The question is which pressure brings the maximum zone-centre phonon frequency without LO shift of CaMoO3 (cubic perovskite) to 678.5 cm⁻¹, within 5.0 cm⁻¹. Each run uses PBE in VASP 6.6.1. Available settings for runs: 0, 3, 6 and 12 GPa, and none in between.

Starting at 0 GPa gives 651.3 cm⁻¹. The first run used the extreme setting and gave a value that is too low, so only settings on one side remain. The next is 3 GPa, which gives 676.5 cm⁻¹. This is within tolerance of the target, 678.5 cm⁻¹, and the search ends after two runs.